**Locating a required formation energy among crystals that contain indium**

Exercise: which of 11 crystals that contain indium has a formation energy of −0.35 eV/atom, within 0.05 eV/atom? The formation energy is calculated with PBE in VASP 6.6.1, one candidate at a time. Below, mean nearest-neighbour distance for each candidate, taken from earlier calculations.

| candidate | mean nearest-neighbour distance (Å) |
|---|---|
| BaInNi2Ge (I4mm) | 2.6176 |
| Ga2In3Sb4P (R3m) | 2.6724 |
| GaInSbP (I-4m2) | 2.5657 |
| AlGaIn2Sb4 (Cm) | 2.7401 |
| SrAlInS4 (Ama2) | 2.4247 |
| YSc2InN4 (I-4m2) | 2.2637 |
| Al2InBP4 (Pm) | 2.2294 |
| Sc2Al3GaIn2O12 (R3) | 1.9529 |
| GaIn3Se5S (P1) | 2.6149 |
| In4AsP3 (P-4m2) | 2.5967 |
| InB5Sb5As (Cm) | 2.2750 |

Earlier results for crystals that contain indium show mean nearest-neighbour distance and formation energy mostly rising together: a larger mean nearest-neighbour distance, a higher formation energy. The next candidate is chosen accordingly. Calculating SrAlInS4 first yields a formation energy of −1.25 eV/atom. This is too low, so a crystal with a larger mean nearest-neighbour distance comes next: AlGaIn2Sb4, with a mean nearest-neighbour distance of 2.7401 Å. It gives −0.12 eV/atom. By a straight line through the last two points, the target needs a mean nearest-neighbour distance near 2.6759 Å. Ga2In3Sb4P, with 2.6724 Å, is closest among the rest and yields −0.13 eV/atom. Since the value is too high, GaIn3Se5S follows, its mean nearest-neighbour distance being smaller at 2.6149 Å. It yields −0.45 eV/atom. A straight line through the last two results puts the target at a mean nearest-neighbour distance of about 2.6329 Å. Of the crystals left, BaInNi2Ge comes nearest (2.6176 Å), and it gives −0.32 eV/atom. This is the one looked for. It agrees with −0.35 eV/atom within the tolerance.